### Searching crystals that contain tantalum for a target formation energy

Among 10 crystals that contain tantalum, the workflow searches for one with a formation energy of -0.87 eV/atom within 0.10 eV/atom. The formation energy is obtained from r2SCAN calculations in VASP, one candidate at a time. For each candidate, the mean nearest-neighbour distance is already known from previous calculations and is listed below.

| candidate | structure | mean nearest-neighbour distance (Å) |
|---|---|---|
| Ta2W3 | Fmmm | 2.7548 |
| TaN | WC type | 2.2291 |
| LaY5Ta2O14 | C2/m | 2.0945 |
| Ti2Ta2Cu5Ag | P4mm | 2.6310 |
| TaAlAgIr | F-43m | 2.7414 |
| TaAsP | C2/m | 2.5405 |
| TaNb | P4/nmm | 2.8589 |
| Sr3Hf2TaO9 | P4/mmm | 2.2021 |
| Ti3Ta3Al2C4 | P-3m1 | 2.2601 |
| Ta2MoCN2 | Amm2 | 2.0636 |

Previous results for crystals that contain tantalum point to a common trend, in which candidates with a larger mean nearest-neighbour distance mostly have a higher formation energy. This trend is used to pick the next candidate.

1. The first candidate is TaAsP, with a calculated formation energy of -0.63 eV/atom.
2. The last result exceeds the target, so Ti3Ta3Al2C4 is calculated next, with a smaller mean nearest-neighbour distance of 2.2601 Å. It gives -0.84 eV/atom.

The search is complete after two runs, because this crystal matches the target within the tolerance.